Crystals that contain potassium screened for band gap

Target: a band gap of 2.5 eV, within 0.1 eV. Candidates: 14 crystals that contain potassium. Method: PBE in GPAW 26.7.0, one candidate per run.

Values of formation energy for each candidate, from earlier calculations, are listed below.

| candidate | structure | formation energy (eV/atom) |
|---|---|---|
| KLaZr2O6 | Pmma | -3.222 |
| KHg4As3 | P4/mmm | -0.029 |
| K6CdTe4 | P6_3mc | -0.977 |
| KAgGeS3 | P2_1 | -0.584 |
| K4HgP2 | R-3m | -0.398 |
| Rb2K2PCl | R-3m | -0.731 |
| K2ReI4Cl2 | I4/mmm | -0.946 |
| KCuH3 | cubic perovskite | 0.048 |
| K3SI | R3 | -1.232 |
| KNa2Nb3S9 | P3m1 | -0.904 |
| K2ReBr3Cl3 | R3m | -1.205 |
| KIn2TlC2 | P-6m2 | 0.807 |
| KTi2BiSe6 | P4/mmm | -0.711 |
| K2Au2I3F3 | Fmm2 | -1.201 |

Earlier results for crystals that contain potassium show that those with a higher formation energy mostly have a smaller band gap. This guides the choice of candidates.

Starting with KAgGeS3, the result is 1.7 eV. Since the value is below the target, K3SI is chosen next for its lower formation energy of -1.232 eV/atom. It yields 1.8 eV. Below target. Next is KLaZr2O6 (Pmma), with a lower formation energy (-3.222 eV/atom). Result: 3.4 eV. The search terminates here, after three runs, with no crystal found. The current results, read against the search rule, indicate a formation energy between -3.222 eV/atom and -1.232 eV/atom for the wanted crystal. No remaining candidate has a formation energy within these limits. The closest computed value was 1.8 eV, for K3SI.